### Tuning the band gap of B3AsN2 (I-4m2) through the biaxial strain in the (001) plane

The target for B3AsN2 (I-4m2) is a band gap of 0.83 eV, within 0.03 eV. The setting to find is the biaxial strain in the (001) plane, and PBEsol calculations in Quantum ESPRESSO 7.5 are used for it. The available settings are -1.6, -0.8, 0, +0.8 and +1.6 %, and no others.

At +0.8 %, the result is 0.74 eV. That falls short of the target. A second run at −0.8 % should show the direction, and it gives 0.50 eV. A linear estimate from the last two points puts the target near +1.40 %. We run the closest available setting, +1.6 %, and get 0.83 eV. This meets the target, and we stop.

Every calculation mentioned above appears below, in running order.

```json
[
  {"strain (%)": 0.8, "band gap (eV)": 0.74},
  {"strain (%)": -0.8, "band gap (eV)": 0.50},
  {"strain (%)": 1.6, "band gap (eV)": 0.83}
]
```